Question: which of 10 crystals of space group I4/mmm reaches a density of states near the Fermi level of 0.226 states/eV per atom, within 0.020 states/eV per atom? Candidates are taken one by one and calculated with SCAN in VASP. Structural relaxation was done first, with r2SCAN, and the calculations here were run on the resulting structures. Each candidate's mean atomic mass is known beforehand:

```
candidate	mean atomic mass (u)
SrPd2As2	90.06
Nb3Cu4	76.13
LuNi2Si2	69.71
LuPd2Si2	88.80
LaGe2	94.72
Ta2MoSi6	69.60
Ba2CuWO6	61.80
Hf2MoSi6	69.05
Pd2Mo	102.93
LuPt2Si2	124.26
```

The choice is guided by a trend seen earlier for crystals of space group I4/mmm. Those with a higher mean atomic mass mostly show a higher density of states near the Fermi level.

The search begins with SrPd2As2, whose density of states near the Fermi level is 0.379 states/eV per atom. That is above the target, so the next candidate has a lower mean atomic mass: Nb3Cu4, at 76.13 u. It gives 0.632 states/eV per atom. Contrary to the rule of thumb, Nb3Cu4 lands further from the target. The mean atomic mass is clearly not all that counts. We continue. Since the value lies above the target, we take Ba2CuWO6, whose mean atomic mass is lower at 61.80 u. Its result is 0.239 states/eV per atom. This crystal is the one that was looked for, so the search stops here.